This search covers 11 crystals of space group Pm-3m. The target is a minimum direct gap of 2.364 eV, within 0.100 eV. WC calculations in FLEUR are run for one candidate at a time. Before these calculations, all structures had been relaxed with r2SCAN.

The known mean atomic mass of each candidate is given in the following table.

```
candidate  mean atomic mass (u)
Ca3PbF8                      40
Cs3TeF                      109
K3BrO                        43
Ca4TeSe3                     66
Li3BrO                       23
K3SF                         34
Rb3TeF                       81
K3SeF                        43
Na3TeF                       43
Mg4TeSe3                     58
K3TeF                        53
```

Earlier results indicate a rule for crystals of space group Pm-3m. Those with a higher mean atomic mass mostly show a smaller minimum direct gap. The search relies on this rule.

The first candidate is Na3TeF. Its minimum direct gap comes out as 2.505 eV.

The result exceeds the target. So we choose K3TeF, whose mean atomic mass is higher at 53 u. Its result is 2.408 eV.

This matches the target of 2.364 eV within the tolerance. It is the crystal that was sought.